Which of 9 crystals with the antifluorite structure has a minimum direct gap of 2.52 eV, within 0.07 eV? The minimum direct gap is calculated with PBE in FLEUR MaX-R8.1, one candidate at a time. All calculations start from structures relaxed earlier with PBEsol. The mean atomic mass of every candidate is already known and is listed below.

| candidate | mean atomic mass (u) |
|---|---|
| K2Pt | 91.1 |
| Li2Te | 47.2 |
| Be2C | 10.0 |
| Na2S | 26.0 |
| Na2Se | 41.7 |
| Rb2Se | 83.3 |
| K2S | 36.8 |
| K2Se | 52.4 |
| Ca2Ge | 50.9 |

Previous results on crystals with the antifluorite structure indicate that the minimum direct gap is mostly smaller when the mean atomic mass is higher. This trend directs the search.

Run 1: Be2C, with a minimum direct gap of 4.15 eV.

Above target, so the next candidate is Ca2Ge, with a higher mean atomic mass of 50.9 u. It gives 0.54 eV.

A straight line through the last two results puts the target at a mean atomic mass of about 28.5 u. Of the remaining candidates, Na2S comes nearest (26.0 u) and gives 2.54 eV.

This crystal is the one sought, and the search stops after three runs.